Which of 12 crystals of space group P-6m2 that contain germanium has a density of states near the Fermi level of 0.73 states/eV per atom, within 0.02 states/eV per atom? The density of states near the Fermi level is calculated with PBE in VASP, one candidate at a time.

The table lists the volume per atom of each candidate from earlier calculations.

```
candidate   volume per atom (Å³)
Ti4ZnGeC2                  13.69
CdNi2Cu2Ge                 13.55
Nb3GeS4O                   19.32
SrAlGe                     25.76
InCu4Ge                    14.82
AlCo4Ge                    11.63
Ta3GeS4O                   19.38
Cr3Fe3Ge2                  12.07
V3GeS4O                    17.24
InAu4Ge                    19.25
Co2PdIrGe2                 13.70
ZrTiGe2                    19.11
```

The choice is guided by earlier results for crystals of space group P-6m2 that contain germanium: where the volume per atom is larger, values of density of states near the Fermi level are mostly lower.

The first candidate is InCu4Ge, with a density of states near the Fermi level of 0.31 states/eV per atom. That is too low, so a crystal with a smaller volume per atom comes next: AlCo4Ge, with 11.63 Å³. It gives 1.60 states/eV per atom. A linear estimate from the last two results points to a volume per atom of about 13.78 Å³. The nearest remaining candidate is Co2PdIrGe2, at 13.70 Å³, which gives 0.85 states/eV per atom. Of all three runs, the one closest to the goal was that of Co2PdIrGe2, at 0.85 states/eV per atom. By the results so far and the guiding rule, the crystal sought should have a volume per atom between 13.70 Å³ and 14.82 Å³, yet no candidate still untried lies there, and the search ends.